### Worked example: tuning the formation energy of Al3GaSb4 (P-43m) through the share of Sb replaced by As

Suppose we need Al3GaSb4 (P-43m) with a formation energy of -0.58 eV/atom, within 0.02 eV/atom. Which share of Sb replaced by As achieves this? Calculations with PET-MAD-S 1.6 in UPET 0.3.1 will tell. Calculations are available only at the following settings: 0, 25, 50, 75 and 100 %.

We begin at 0 % and obtain -0.25 eV/atom.

Our first choice was an extreme setting, and it produced a value that is too high. Only one side of the range is left to search. Running 25 % gives -0.31 eV/atom.

The last step helped but did not go far enough. At 75 % the result is -0.46 eV/atom.

Moving further in the same direction, to 100 %, we obtain -0.57 eV/atom.

That value lies close enough to the target of -0.58 eV/atom, and the search stops after four runs.